Search among crystals of space group P-3m1 that contain arsenic for a target maximum zone-centre phonon frequency without LO shift

Which of 12 crystals of space group P-3m1 that contain arsenic has a maximum zone-centre phonon frequency without LO shift of 148.29 cm⁻¹, within 6.00 cm⁻¹? The maximum zone-centre phonon frequency without LO shift is calculated for one candidate at a time, with PET-MAD-S 1.6 in UPET.

Below, the mean atomic mass, already known for every candidate, is listed.

| candidate | mean atomic mass (u) |
|---|---|
| As3Se2S | 69 |
| BaPb2As2 | 140 |
| Mg3As2 | 45 |
| Ca2AsF | 44 |
| GaIn2AsP2 | 73 |
| Ag3Bi2AsSe6 | 108 |
| V3WAs4 | 80 |
| AlIn2AsP2 | 66 |
| CaZn2As2 | 64 |
| BaSrMg4As4 | 62 |
| CoNiAs2 | 67 |
| SrCd2As2 | 92 |

The choice was guided by earlier results for crystals of space group P-3m1 that contain arsenic, in which the maximum zone-centre phonon frequency without LO shift is mostly lower where the mean atomic mass is higher.

First, Ca2AsF is calculated, giving a maximum zone-centre phonon frequency without LO shift of 254.26 cm⁻¹. A crystal with a higher mean atomic mass is required, as the last value is too high. V3WAs4, whose mean atomic mass is 80 u, yields 344.74 cm⁻¹. The result for V3WAs4 has moved away from the target, against the rule of thumb, so the mean atomic mass is not all that counts. The search is continued. With the result too high, BaPb2As2 is taken next, as its mean atomic mass of 140 u is higher. It gives 148.22 cm⁻¹. The target 148.29 cm⁻¹ is thereby met, so this crystal was taken as the one looked for.